We wish to identify which of 10 sheets that contain selenium comes within 0.05 eV of an electron affinity of 3.62 eV. Each candidate is calculated separately in VASP with r2SCAN+D3(BJ). The geometry of each crystal was fixed in advance by a relaxation with PBE+D3(BJ). The table below lists the band gap of each candidate, as known from earlier calculations.

```
candidate,form,band gap (eV)
SnSeS,single layer,1.2
BiSbTeSe2,single layer,1.2
In2TeSe,2 layers,1.2
GeSn3Se8,2 layers,0.5
Bi4Se3S3,2 layers,0.8
Al2SeS,2 layers,2.0
P2Se3,single layer,2.1
Sb4Se3S3,2 layers,1.1
Sn3Se2S4,2 layers,1.2
Sb4Te4SeS,2 layers,0.6
```

For sheets that contain selenium, earlier results suggest a simple rule: where the band gap is larger, the electron affinity is mostly smaller. We let this rule guide the search.

1. To begin with, we calculate Al2SeS and find an electron affinity of 4.02 eV.
2. We are above the target, so we look for a larger band gap. The choice falls on P2Se3, with 2.1 eV, which gives 3.59 eV.

This is the crystal we were looking for, and the search ends here after two runs.